## Search over biaxial strain in the (0001) plane for a target density of Si3GeC4 (P3m1)

Target: density of Si3GeC4 (P3m1) equal to 3.94 g/cm³, within 0.01 g/cm³. The biaxial strain in the (0001) plane needed is found from PET-OMat-S calculations in UPET. No settings other than -1.5, -1, -0.5 and 0 % can be run.

A first run at 0 % gives 3.90 g/cm³.

Because stretching a crystal usually lowers its density, and the value obtained so far is too low, the search was moved to -0.5 %. This run gave 3.94 g/cm³.

This meets the target of 3.94 g/cm³ within the tolerance. No further runs were made.